Task: find the share of Si replaced by As at which the lattice parameter b of Ti3NbSi8 (Amm2) reached 3.578 Å, within 0.002 Å. Calculations were run with MACE-MPA-0 in MACE. The runs were limited to 0, 3.12, 6.25 and 12.5 %. No other settings were possible.

Started at 0 %. Result: 3.559 Å.

The first run had used a setting at one end of the range, and its result was too low. Only settings on one side were left, so 3.12 % came next. It gave 3.566 Å.

The last two results, joined by a straight line, put the target near 8.5 %. The next run was at 6.25 %, the closest available, and gave 3.571 Å.

From a straight line through the last two points, the target lay at about 10.6 %. At 12.5 %, the nearest available setting, the result was 3.583 Å.

The search ended without a match. The target, 3.578 Å, lay between the results for 6.25 % and 12.5 %, two neighbouring settings, yet both missed it by more than the tolerance. 12.5 % came closest at 3.583 Å. Linear interpolation put the target at roughly 9.9 %.